**Crystals that contain strontium with a chosen volume per atom**

We search 11 crystals that contain strontium for a volume per atom of 39.6 Å³, within 1.0 Å³. The calculations use LDA in VASP. One candidate is done at a time.

The mean atomic mass is known for all of them. It is listed below.

| candidate | mean atomic mass (u) |
|---|---|
| SrLa (CsCl type) | 113.3 |
| SrAl4 (I4/mmm) | 39.1 |
| SrAuSi3 (I4mm) | 73.8 |
| Sr2Ti (CdI2 type) | 74.4 |
| SrTiO3 (I4/mcm) | 36.7 |
| SrSnP (P4/nmm) | 79.1 |
| SrPd2 (cubic Laves) | 100.2 |
| Sr2SeS (R-3m) | 71.6 |
| SrMg (rock salt) | 56.0 |
| SrHfO3 (Pnma) | 62.8 |
| SrTe (rock salt) | 107.6 |

Among crystals that contain strontium, earlier results link the two properties. When the mean atomic mass is higher, the volume per atom is mostly larger. The choice follows this.

1. For Sr2Ti, the first candidate, the calculation gives 32.2 Å³.
2. The value falls short. The choice moves to a higher mean atomic mass: SrPd2, at 100.2 u. It gives 19.0 Å³.
3. The result for SrPd2 moved away from the target. This goes against the rule of thumb. So the mean atomic mass is not all that counts. The search goes on. Since the result is too low, the next candidate has a higher mean atomic mass. This is SrLa, with 113.3 u. Its result: 39.9 Å³.

The tolerance is met, so this is the crystal we wanted.